Among 13 crystals of 5 elements, we want one whose volume per atom comes to 18.82 Å³, within 0.60 Å³. The calculations use LDA in the unnamed code, one candidate at a time.

The table below lists the mean atomic mass of each candidate, which we already know.

| candidate | structure | mean atomic mass (u) |
|---|---|---|
| SrCaZr4Sn2O12 | I4/mmm | 46.1 |
| TaNbVWO8 | Pm | 53.1 |
| TaMo2SnSe4S4 | P3m1 | 78.0 |
| LaZrAlPbO6 | F-43m | 56.0 |
| YNbSiGeSe8 | I-4m2 | 76.2 |
| AlGa2InAsP3 | Cm | 56.1 |
| ScAlGaInO6 | R3 | 35.2 |
| Cs2TiI4BrCl | Cm | 104.1 |
| TaMo2SnSe3S5 | P3m1 | 74.1 |
| Pt2Mo2TeSe4S3 | P3m1 | 93.5 |
| LaScTaNbO8 | C2 | 48.8 |
| BaSrZrHfO6 | Pmmm | 59.1 |
| Al2Ga3BSb5As | Cm | 79.8 |

Earlier results tell us something useful about crystals of 5 elements: when the mean atomic mass is higher, the volume per atom is mostly larger as well. This guides which candidate we pick.

We start with Cs2TiI4BrCl. Its volume per atom comes out as 35.19 Å³. The value is above the target. We move to a lower mean atomic mass and pick BaSrZrHfO6, with 59.1 u, which gives 13.87 Å³. A straight line through the last two results puts the target at a mean atomic mass of about 69.5 u. Of the crystals left, TaMo2SnSe3S5 comes nearest, with 74.1 u, and it gives 19.23 Å³. This is the one we were after, with the target of 18.82 Å³ met, and the search ends after three runs.